Among 11 crystals of four elements, we look for one with a Debye temperature of 288.3 K, to within 8.0 K. Calculations use PET-MAD-S 1.6 in UPET 0.3.1, one candidate per run.

For each candidate, the mean nearest-neighbour distance from earlier calculations is listed here.

```
candidate,structure,mean nearest-neighbour distance (Å)
CdSnPb2S4,P4/mmm,2.9131
TiWMo2Ge8,Pm,2.5951
CaAl4PbS8,P422,2.3749
Ga6Sb3AsP2,Pm,2.4720
Li2Zn2SbP,P-4m2,2.5513
Ga3InSb2As2,P3m1,2.5624
Cd4TeSe2S,P3m1,2.6391
Y3Sc2InN6,P3m1,2.3508
SrZnNF,P4/nmm,2.2742
Al3GaSb3P,Cm,2.5278
Al3GaSb3As,R3m,2.5690
```

Among crystals of four elements, a larger mean nearest-neighbour distance has mostly gone with a lower Debye temperature in earlier results, and this guides which candidate we try.

1. Candidate one: Y3Sc2InN6. Result: 616.3 K.
2. The last value is too high. A larger mean nearest-neighbour distance points to Cd4TeSe2S, at 2.6391 Å, which gives 182.8 K.
3. A linear estimate based on the last two results gives a mean nearest-neighbour distance of about 2.5689 Å. The closest remaining candidate, Al3GaSb3As with 2.5690 Å, gives 284.3 K.

The result is close enough to 288.3 K, so we have found the crystal we were after.